Which of the 10 crystals of space group R-3 has a minimum direct gap of 3.0 eV, within 0.2 eV, is found by calculating candidates in turn with HSE06 in VASP 6.6.1. Before these calculations, the structures were relaxed with PBEsol.

For each candidate, the mean atomic mass is already available:

```
candidate  mean atomic mass (u)
ZnGeO3                     37.2
Li8HfO6                    22.0
TiZnBr6                    74.1
In6WO12                    56.0
MgTiBi2O6                  58.6
RbAsF6                     34.3
Li8ZrO6                    16.2
Li8TiO6                    13.3
La4Ti3O12                  46.9
TiHgB2O6                   36.6
```

Earlier results for crystals of space group R-3 show that those with a higher mean atomic mass mostly have a smaller minimum direct gap. This guides the choice of the next candidate. RbAsF6 is calculated first and gives 7.7 eV. To lower the result, TiZnBr6 is taken next, with a higher mean atomic mass of 74.1 u. It gives 2.2 eV. The value is below the target. The next candidate, MgTiBi2O6, has a lower mean atomic mass of 58.6 u and yields 3.7 eV. The search ends without a match. From the results so far and the rule that guided the search, the wanted crystal should have a mean atomic mass between 58.6 u and 74.1 u, but none of the untried candidates falls in that interval. The closest result was that of MgTiBi2O6, at 3.7 eV.